# Finding the share of Al replaced by In that gives AlP (zinc blende) a chosen transverse speed of sound

My aim was to find the share of Al replaced by In for which the transverse speed of sound of AlP (zinc blende) comes to 3.9 km/s with an accuracy of 0.1 km/s. I did this with r2SCAN in VASP 6.6.1. I could only run the calculations at 0, 25, 50, 75 and 100 %.

For a starting point I chose 75 %. This gave 3.0 km/s.

The value was below the target, but with only one run I did not know in which direction to change the setting. I therefore tried 25 % next and got 3.9 km/s. That is close enough to the target of 3.9 km/s, and the search ended after two runs.